We want the share of C replaced by B at which HgRu3C (Pm-3m) has a density of 12.400 g/cm³, give or take 0.020 g/cm³. The runs below use PBE in VASP 6.6.1. The settings available are 0, 33.3, 66.7 and 100 %. No other values can be run.

The first run, at 66.7 %, gives 12.104 g/cm³.

Too low, but a single run doesn't show the trend. A second run at 0 % gives 12.392 g/cm³.

The result is within the tolerance around the target, which ends the search after two runs.